This experiment determines, with GLLB-SC in GPAW, the pressure at which YGa2N3 (Cm) has a minimum direct gap within 0.010 eV of 2.830 eV. The crystal structures had been relaxed beforehand with PBEsol. The available settings are limited to 0, 2.5, 5 and 7.5 GPa, and each run uses one of these.

An initial run at 0 GPa returns 2.537 eV. Since the result at the extreme setting was already too low, the search continues on the one remaining side with 2.5 GPa, which gives 2.627 eV.

On a linear estimate the target lies at about 8.1 GPa. Of the settings available, 7.5 GPa is nearest. It gives 2.834 eV. With this result inside the tolerance, the search is concluded.

For reference, the complete set of runs is given below in the order of execution.

```
pressure (GPa)  minimum direct gap (eV)
0                                 2.537
2.5                               2.627
7.5                               2.834
```